# Finding the share of Ti replaced by Sn at which TiO2 (I4_1/amd) has a desired lattice parameter c

This study addressed the share of Ti replaced by Sn required for a lattice parameter c of 10.2035 Å in TiO2 (I4_1/amd), within 0.0005 Å. The lattice parameter c was calculated with r2SCAN using the unnamed code. Only the settings 0, 25, 50, 75 and 100 % were available for the calculations.

The first run, at 25 %, gave 9.9198 Å.

As the value lay below the target and its dependence on the setting was not yet known, a second point at 0 % was calculated. It gave 9.5836 Å.

Drawing a straight line through the last two points gave an estimate of about 46 %. The nearest available setting was 50 %, which gave 10.1971 Å.

Since the last change was in the correct direction but too small, we continued to 100 % and obtained 10.2037 Å.

The result was accordingly accepted as matching the target of 10.2035 Å, and the search was stopped.

From interpolation between the runs, the exact target of 10.2035 Å was estimated at about 98.5 %.